Sought: the pressure that brings the lattice parameter c of Mo2P3F3 (Cmmm) to 3.9722 Å, within 0.0050 Å. Each run uses PET-MAD-S 1.6 in UPET 0.3.1. The choice is limited to 0, 1.5, 3 and 6 GPa, since calculations are possible at these settings and at no others.

Starting at 0 GPa, the result is 4.0689 Å.

It is known that pressure usually shortens the lattice parameters. Because the current value is too high, the next run used 1.5 GPa and obtained 4.0434 Å.

The last two runs, joined by a straight line, point to about 5.7 GPa. At 6 GPa, the nearest available setting, the result is 3.9736 Å.

Since the result is within the tolerance, the search ends.